The aim here is to find the pressure at which the lattice parameter c of Sr2HfSnO6 (C2/m) reaches 5.703 Å, to within 0.005 Å. This was done with calculations using PBEsol in VASP. Only a fixed set of settings was available for the calculations, namely 0, 4, 8 and 12 GPa, so the answer has to be one of these.

Starting at 0 GPa gives a value of 5.766 Å. It is known that pressure usually shortens the lattice parameters. As the result up to this point was too high, this pointed towards 4 GPa, which gave 5.731 Å. A linear estimate based on the last two runs gives about 7.2 GPa. The nearest available setting is 8 GPa, and there the result is 5.701 Å. This is close enough to 5.703 Å to meet the tolerance, and so the search ended.